Locating the biaxial strain in the (001) plane at which HfTiO4 (P2/c) attains a prescribed volume per atom

For HfTiO4 (P2/c), the aim is to find the biaxial strain in the (001) plane at which the volume per atom comes to 11.48 Å³ within 0.02 Å³. Calculations with PBE, carried out in the unnamed code, settle the matter. At our disposal are runs at the settings -0.8, 0, +0.8 and +1.6 % and at no others, and it is within this set that the answer has to be found.

The first run, at 0 %, gives 11.38 Å³.

It is known that stretching a crystal usually gives it more volume. With the current value too low, this fixes the side on which the search must continue, and the run with +0.8 % returned 11.49 Å³.

That is close enough to 11.48 Å³, so no further run is needed.

Interpolating between the runs, one would reach exactly 11.48 Å³ at about +0.727 %.